The task is to find which of 10 films with (100) faces that contain fluorine has an electron affinity of 2.268 eV, to within 0.020 eV. We work through the candidates one by one. The calculations use HSE06 in VASP. Before these calculations, the structures had been relaxed with a different method, PBEsol. The table below lists the band gap of each candidate. These values come from earlier calculations.

| candidate | crystal structure | film | band gap (eV) |
|---|---|---|---|
| BaIF(100) | P4/nmm | 4.6 Å | 5.101 |
| LaTeF(100) | P4/nmm | 6.4 Å | 1.604 |
| Sr2Zn2AsPF2(100) | – | 8 Å, P at the surface | 1.831 |
| Sr2Zn2BiAsF2(100) | – | 8 Å, Bi at the surface | 0.707 |
| SrZnAsF(100) | – | 8 Å, As at the surface | 1.755 |
| Cs2IF(100) | P4/mbm | 4.4 Å | 3.269 |
| Cs3H3Br2F4(100) | – | 9 Å, Br at the surface | 5.289 |
| BaCdAsF(100) | P4/nmm | 13.1 Å | 1.667 |
| BaZnAsF(100) | P4/nmm | 8.4 Å | 1.781 |
| Sr2Zn2SbAsF2(100) | – | 8 Å, Sb at the surface | 1.125 |

The choice was guided by earlier results for films with (100) faces that contain fluorine. In that group, those with a larger band gap mostly have a smaller electron affinity.

For Cs2IF(100), the first candidate, we get 0.945 eV. The result is below the target. The next candidate should have a smaller band gap. We choose Sr2Zn2BiAsF2(100), at 0.707 eV. It gives 2.365 eV. Fitting a straight line to the last two results, we expect the target at a band gap of about 0.882 eV. The best match left is Sr2Zn2SbAsF2(100), with 1.125 eV. This gives 2.463 eV. Sr2Zn2SbAsF2(100) did not behave as expected. Its result is further from the target. This shows that band gap is not the only factor. We keep searching. Since the result is too high, we look for a larger band gap. SrZnAsF(100) has 1.755 eV. Its result is 2.272 eV. The value is close enough to 2.268 eV. This crystal is the answer.